## Searching among crystals that contain strontium for a chosen maximum zone-centre phonon frequency without LO shift

We seek a crystal with a maximum zone-centre phonon frequency without LO shift of 414.0 cm⁻¹, within 20.0 cm⁻¹, among 10 crystals that contain strontium. Each candidate is calculated in turn with PET-OMat-S, using UPET 0.3.1. Earlier calculations give the volume per atom of each candidate. The values are listed below.

| candidate | volume per atom (Å³) |
|---|---|
| SrCdGe (P-6m2) | 28.35 |
| Sr3BiP (P-6m2) | 43.38 |
| SrCaH4 (Pmn2_1) | 13.42 |
| SrSi2 (P4_132) | 23.53 |
| Sr2HfMnO6 (I4/m) | 12.60 |
| SrTiNi2P2 (R3m) | 17.36 |
| Ba3Sr3Ge2S2 (P-4m2) | 38.94 |
| SrCo2 (cubic Laves) | 17.31 |
| SrLi4 (P6_3/mmc) | 27.30 |
| Ba3Sr3Zn2N6 (P-6) | 21.35 |

Among crystals that contain strontium, a larger volume per atom mostly goes with a smaller value of the maximum zone-centre phonon frequency without LO shift, according to earlier results. The search uses this relation.

1. The first candidate is Ba3Sr3Ge2S2. Its maximum zone-centre phonon frequency without LO shift comes out as 276.9 cm⁻¹.
2. Since the result is too low, a candidate with a smaller volume per atom is chosen. SrCdGe has a volume per atom of 28.35 Å³ and gives 183.2 cm⁻¹.
3. The rule of thumb fails for SrCdGe, whose result lies further from the target. Other factors besides the volume per atom must play a role. The search proceeds. Since the result is too low, a candidate with a smaller volume per atom is chosen. Ba3Sr3Zn2N6 has a volume per atom of 21.35 Å³ and gives 444.4 cm⁻¹.
4. A linear estimate from the last two results places the target near a volume per atom of 22.16 Å³. The closest remaining candidate is SrSi2, at 23.53 Å³. Its result is 404.0 cm⁻¹.

This crystal meets the target of 414.0 cm⁻¹ within the tolerance. Four runs were needed in total.